Finding the biaxial strain in the (010) plane that gives Si3Sn (Fmm2) a target in-plane stress

For Si3Sn (Fmm2), the biaxial strain in the (010) plane is varied until the in-plane stress reaches -1.96 GPa within 0.20 GPa. Each run is a PBE calculation in SIESTA 5.4.2. Results are available for -1.5, -0.75, +0.75 and +1.5 %, and nowhere in between.

The search opens with a run at +1.5 %, which gives 1.81 GPa. It is known that more stretching needs more tensile stress. With the current value too high, the next setting is +0.75 %, and it gives 0.93 GPa. A linear estimate from the previous two runs gives about -1.71 %. Next comes -1.5 %, the nearest available setting, with -2.03 GPa. This is within the tolerance, so the search ends here.